### Adjusting the thickness of a film with (010) faces to reach a target minimum direct gap in ZnCd3Te4 (Cm)

The task was to determine the thickness of a film with (010) faces that brings the minimum direct gap of ZnCd3Te4 (Cm) to 1.770 eV within 0.040 eV. I used PBEsol in Quantum ESPRESSO 7.5 for this. As it stands, we can compute results at 4.5, 6.8, 9 and 11.3 Å and at no other settings.

At 11.3 Å, the first calculation gave 1.569 eV. 9 Å was tried next, because the first run, made at the end of the range of settings, gave a value that was too low and left candidates on one side only. It gave 1.743 eV. With this result the target is met within the tolerance, after two runs.